This search goes through 14 crystals that contain rhodium one at a time, calculating the mean nearest-neighbour distance with MACE-MPA-0 in MACE 0.3.16, until one reaches 2.69 Å within 0.01 Å. For all candidates the mean atomic mass is already available:

<table>
<tr><th>candidate</th><th>structure</th><th>mean atomic mass (u)</th></tr>
<tr><td>Mn2Rh2SbAs3</td><td>Pm</td><td>82.78</td></tr>
<tr><td>CdRh2Pb3</td><td>Fmm2</td><td>156.64</td></tr>
<tr><td>NiRh2</td><td>P-3m1</td><td>88.17</td></tr>
<tr><td>RhTe2</td><td>Pa-3</td><td>119.37</td></tr>
<tr><td>Li4HgRh2Pb</td><td>R3m</td><td>80.17</td></tr>
<tr><td>AlCo2Rh</td><td>R-3m</td><td>61.94</td></tr>
<tr><td>Al2Rh</td><td>antifluorite</td><td>52.29</td></tr>
<tr><td>MnRhSi</td><td>Pnma</td><td>61.98</td></tr>
<tr><td>Hf3Rh3SiGe2</td><td>P-6</td><td>113.06</td></tr>
<tr><td>BaRh2As2</td><td>I4/mmm</td><td>98.60</td></tr>
<tr><td>PtRhW6</td><td>P4/mmm</td><td>175.13</td></tr>
<tr><td>Co3RhSi4</td><td>R3</td><td>49.01</td></tr>
<tr><td>Al2CuRh</td><td>P4mm</td><td>55.10</td></tr>
<tr><td>PtRh2</td><td>Immm</td><td>133.63</td></tr>
</table>

For crystals that contain rhodium, earlier results show that a higher mean atomic mass mostly goes with a larger mean nearest-neighbour distance. The choice of candidate follows this.

First up is Al2Rh: its mean nearest-neighbour distance comes out at 2.54 Å.

The result is below the target, so we moved to BaRh2As2, whose mean atomic mass is higher at 98.60 u. It gives 2.68 Å.

BaRh2As2 gives 2.68 Å, close enough to 2.69 Å.